Using PBEsol in GPAW 26.7.0, we calculate the defect formation energy of 12 point defects in crystals that contain scandium one by one until a value of 1.508 eV, within 0.300 eV, is found. For each candidate, the outward shift of the neighbours from earlier calculations is given in the table below.

| candidate | crystal structure | defect | mean outward shift of neighbours (Å) |
|---|---|---|---|
| YSc3B8 | P6/mmm | Sc vacancy, cell of 23 atoms | 0.017 |
| YScTa2Ga4As4 | C222 | As vacancy (14-fold site), cell of 23 atoms | -0.051 |
| Sc3Al2N5 | C2/m | N vacancy (site 1 of 3), cell of 29 atoms | 0.074 |
| ScZnInO4 | R3m | Sc-on-Zn antisite, cell of 28 atoms | -0.006 |
| ScZn | CsCl type | Zn vacancy, cell of 31 atoms | -0.059 |
| ScAlTeC | R3m | Sc vacancy, cell of 27 atoms | 0.671 |
| MgScB4 | Pmmm | Sc-on-Mg antisite, cell of 24 atoms | -0.018 |
| ScGeBiTe4 | – | Bi-on-Sc antisite, sheet, cell of 28 atoms | 0.156 |
| ScNbSi4 | I4/mmm | Sc vacancy, cell of 23 atoms | -0.134 |
| ScSbTe2Se | – | Te vacancy (next to 3 Sc), sheet, cell of 34 atoms | 0.281 |
| ScTiH4 | R-3m | Ti vacancy, cell of 23 atoms | 0.063 |
| ScAl2InO6 | R3 | In vacancy, cell of 39 atoms | 0.133 |

Among point defects in crystals that contain scandium, a larger outward shift of the neighbours has mostly gone together with a higher defect formation energy in earlier results, and the choice of candidates is guided by this.

Starting with the Ti vacancy in ScTiH4, we obtain a defect formation energy of 3.143 eV. The result lies above the target. Moving to a smaller outward shift of the neighbours, we calculate the As vacancy in YScTa2Ga4As4 (outward shift of the neighbours -0.051 Å) and find 1.898 eV. A linear estimate from the last two results places the target near an outward shift of the neighbours of -0.087 Å. The closest remaining candidate is the Zn vacancy in ScZn (-0.059 Å), which yields 0.928 eV. The search ends here without a match for the target of 1.508 eV. The results obtained so far, read alongside the guiding rule, indicate that the wanted crystal should have an outward shift of the neighbours between -0.059 Å and -0.051 Å. No candidate that remains untried has an outward shift of the neighbours in this interval. Of the crystals computed, the As vacancy in YScTa2Ga4As4 came closest, with a value of 1.898 eV.